# Finding the biaxial strain in the (0001) plane at which Ba3CaNb2O9 (P-3m1) reaches a given volume per atom

Ba3CaNb2O9 (P-3m1): which biaxial strain in the (0001) plane gives a volume per atom of 15.576 Å³, to within 0.040 Å³? Calculations with PBE in Quantum ESPRESSO should answer this. Calculations are limited to the settings 0, +1, +2 and +3 %.

First run at +2 %: 15.486 Å³.

+3 % next, because the value is too low and stretching a crystal usually gives it more volume. Result: 15.691 Å³.

Between +2 % and +3 % there is no further setting, and the target of 15.576 Å³ sits between them. Neither result is within tolerance. Nearest: +2 %, giving 15.486 Å³. Interpolating linearly gives about +2.4 %.